This search covers 8 crystals that contain hafnium. The target is a formation energy of -0.9450 eV/atom, within 0.0800 eV/atom, calculated with PBEsol in VASP for one candidate at a time. From earlier calculations, the candidates have the following values of mean nearest-neighbour distance.

| candidate | mean nearest-neighbour distance (Å) |
|---|---|
| HfRu (CsCl type) | 2.774 |
| CaLi2HfSn4 (P4/mmm) | 3.072 |
| KLaHf2O6 (P4/mmm) | 2.197 |
| ZrHfSe2O2 (Pmm2) | 2.219 |
| Hf2NbMoO8 (Amm2) | 2.081 |
| Sr2HfSnS6 (P-3m1) | 2.650 |
| HfSnO3 (Pnma) | 2.118 |
| HfZnGeSnO6 (R3) | 2.055 |

For crystals that contain hafnium, previous results indicate that the formation energy is mostly higher where the mean nearest-neighbour distance is larger. Candidates are chosen accordingly.

For the first candidate, Hf2NbMoO8, the formation energy is found to be -2.8582 eV/atom. The result falls short of the target, so the search turns to a larger mean nearest-neighbour distance. With HfRu, whose mean nearest-neighbour distance is 2.774 Å, the value is -0.7901 eV/atom. The last two results, joined by a straight line, point to a mean nearest-neighbour distance near 2.722 Å. The closest remaining candidate, Sr2HfSnS6 (2.650 Å), gives -1.3430 eV/atom. Status: no match. Wanted mean nearest-neighbour distance: between 2.650 Å and 2.774 Å, as inferred from the results so far and the search rule. Untried candidates in that range: none. Closest result: HfRu, -0.7901 eV/atom.